This search uses LDA in Quantum ESPRESSO to calculate the surface energy of 9 films with (11-20) faces, one at a time, until one comes to 0.65 J/m² within 0.08 J/m². From previous calculations, the mean nearest-neighbour distance of every candidate is known. The table lists them.

```
candidate	crystal structure	film	mean nearest-neighbour distance (Å)
TaNbN2(11-20)	P-6m2	4.4 Å	2.082
Pb2TeSe(11-20)	R-3m	8.8 Å	2.877
YScAlN3(11-20)	P3m1	9.5 Å	2.030
Al2Ga3As2P3(11-20)	R3m	7.8 Å	2.345
Sr2CaF6(11-20)	P-3m1	7.9 Å	2.312
Hg3TeS2(11-20)	P3m1	8.5 Å	2.512
Cu2Au(11-20)	CdI2 type	6.8 Å	2.443
BaSi2(11-20)	P6/mmm	6.1 Å	2.714
Co2Pd(11-20)	CdI2 type	3.8 Å	2.349
```

Previous results for films with (11-20) faces point to a simple pattern. Where the mean nearest-neighbour distance is larger, the surface energy is mostly lower, and the search follows that.

First up is Co2Pd(11-20), which gives 2.55 J/m².

That is too high, so a crystal with a larger mean nearest-neighbour distance is next: BaSi2(11-20), whose mean nearest-neighbour distance is 2.714 Å. It gives 0.69 J/m².

That matches 0.65 J/m² closely enough, so this crystal is the one.